Calculations in UPET 0.3.1 with PET-MAD-S 1.6 give the elastic constant C11 of one candidate at a time. The search covers 8 crystals of space group P3m1. The target is 155.4 GPa, within 10.0 GPa. Each candidate has a known mean nearest-neighbour distance. These values come from earlier calculations and are listed below.

| candidate | mean nearest-neighbour distance (Å) |
|---|---|
| Ta3MoC2 | 2.17 |
| Al2AsP | 2.40 |
| PdPtSbAs | 2.67 |
| Al3CuIrMo3 | 2.58 |
| Ti2VCN2 | 2.09 |
| Hg4Te2SeS | 2.70 |
| Na3Li3Sb2 | 2.92 |
| Cd4TeSe2S | 2.64 |

Among crystals of space group P3m1, a larger mean nearest-neighbour distance mostly goes with a lower elastic constant C11. Earlier results show this. We use it to pick the next candidate.

1. For Na3Li3Sb2, the first candidate, the calculation gives 41.1 GPa.
2. This falls short. A smaller mean nearest-neighbour distance should help, so PdPtSbAs is tried. Its mean nearest-neighbour distance is 2.67 Å, its result 151.4 GPa.

That is close enough to 155.4 GPa. The search ends after two runs.